Finding the thickness of a film with (010) faces that gives ZnGeN2 (Pna2_1) a wanted band gap

Calculations with HSE06@PBE in GPAW 26.7.0 are used to determine the thickness of a film with (010) faces at which the band gap of ZnGeN2 (Pna2_1) comes to 2.840 eV, within a tolerance of 0.005 eV. It should be kept in mind that the geometries come from a prior relaxation with PBE. In answering it, we can draw only on calculations at 6.5, 9.7, 13 and 16.2 Å, the settings at which runs are possible.

We begin at 13 Å, where the calculation yields 2.825 eV. So far the value is below the target. To learn which way to go, we make a second run at 9.7 Å, and it returns 2.788 eV. Turning back to the other side follows from the last step having gone the wrong way. At 16.2 Å the result is 2.839 eV. The result is close enough to the target value of 2.840 eV to fall within the tolerance, and the search is complete after three runs.